Search among crystals of two elements for a given maximum zone-centre phonon frequency without LO shift

Target: a maximum zone-centre phonon frequency without LO shift of 171.21 cm⁻¹, within 30.00 cm⁻¹, among 14 crystals of two elements. Calculations run one candidate at a time, with PET-OMat-S in UPET 0.3.1. For guidance, the known mean atomic mass of all candidates:

<table>
<tr><th>candidate</th><th>structure</th><th>mean atomic mass (u)</th></tr>
<tr><td>SnO2</td><td>C222_1</td><td>50.2</td></tr>
<tr><td>Ta5Mo3</td><td>P4/mmm</td><td>149.1</td></tr>
<tr><td>Ge7Sn</td><td>P3m1</td><td>78.4</td></tr>
<tr><td>CuS</td><td>P6_3mc</td><td>47.8</td></tr>
<tr><td>Fe3Ni5</td><td>Pmm2</td><td>57.6</td></tr>
<tr><td>YC6</td><td>Pm-3m</td><td>23.0</td></tr>
<tr><td>Zn3O4</td><td>Fd-3m</td><td>37.2</td></tr>
<tr><td>Fe3Sn</td><td>Cu3Au type</td><td>71.6</td></tr>
<tr><td>GeSn</td><td>I-4m2</td><td>95.7</td></tr>
<tr><td>CaRh2</td><td>cubic Laves</td><td>82.0</td></tr>
<tr><td>PtS</td><td>P4_2/mmc</td><td>113.6</td></tr>
<tr><td>Al7Si</td><td>P4/mmm</td><td>27.1</td></tr>
<tr><td>GePb7</td><td>P-43m</td><td>190.4</td></tr>
<tr><td>CoRu7</td><td>Pmmm</td><td>95.8</td></tr>
</table>

For crystals of two elements, earlier calculations found a lower maximum zone-centre phonon frequency without LO shift mostly where the mean atomic mass is higher. The next candidate is picked on that basis.

1. The search begins with YC6, whose maximum zone-centre phonon frequency without LO shift is 1518.62 cm⁻¹.
2. The value lies above the target. A higher mean atomic mass is called for, and GePb7, at 190.4 u, gives 154.61 cm⁻¹.

The search ends here, with this crystal as the answer.